We calculate the density of Ti3TaSi8 (Cm) with PBEsol in the unnamed plane-wave code at several values of the strain along [010] under uniaxial stress until it equals 5.368 g/cm³ within 0.004 g/cm³. Runs can be made at 0, +1.2, +2.4 and +3.6 % only.

The first run, at 0 %, gives 5.397 g/cm³. Value too high. Since stretching a crystal usually lowers its density, next: +1.2 %, giving 5.368 g/cm³. The result is close enough to 5.368 g/cm³, so the search is complete after two runs.